The aim is to find, among 15 crystals of the Cu3Au type that contain platinum, one with a maximum zone-centre phonon frequency without LO shift of 178 cm⁻¹, to within 3 cm⁻¹. Candidates are calculated one after another with r2SCAN, using VASP.

We already have the mean atomic mass for all candidates, as listed here.

```json
[
  {"candidate": "AuPt3", "mean atomic mass (u)": 195.55},
  {"candidate": "AgPt3", "mean atomic mass (u)": 173.28},
  {"candidate": "PtRu3", "mean atomic mass (u)": 124.57},
  {"candidate": "Cu3Pt", "mean atomic mass (u)": 96.43},
  {"candidate": "NiPt3", "mean atomic mass (u)": 160.98},
  {"candidate": "Ni3Pt", "mean atomic mass (u)": 92.79},
  {"candidate": "YPt3", "mean atomic mass (u)": 168.54},
  {"candidate": "HgPt3", "mean atomic mass (u)": 196.46},
  {"candidate": "TiPt3", "mean atomic mass (u)": 158.28},
  {"candidate": "ScPt3", "mean atomic mass (u)": 157.55},
  {"candidate": "MnPt3", "mean atomic mass (u)": 160.04},
  {"candidate": "Ag3Pt", "mean atomic mass (u)": 129.67},
  {"candidate": "Co3Pt", "mean atomic mass (u)": 92.97},
  {"candidate": "Al3Pt", "mean atomic mass (u)": 69.01},
  {"candidate": "CdPt3", "mean atomic mass (u)": 174.41}
]
```

Among crystals of the Cu3Au type that contain platinum, a higher mean atomic mass has mostly gone with a lower maximum zone-centre phonon frequency without LO shift in earlier results. The search uses this to pick candidates.

The search begins with CdPt3, whose maximum zone-centre phonon frequency without LO shift is 189 cm⁻¹. That is above the target, so the next candidate has a higher mean atomic mass: AuPt3, at 195.55 u. It gives 180 cm⁻¹. Since this lies within the tolerance, the search ends with this crystal.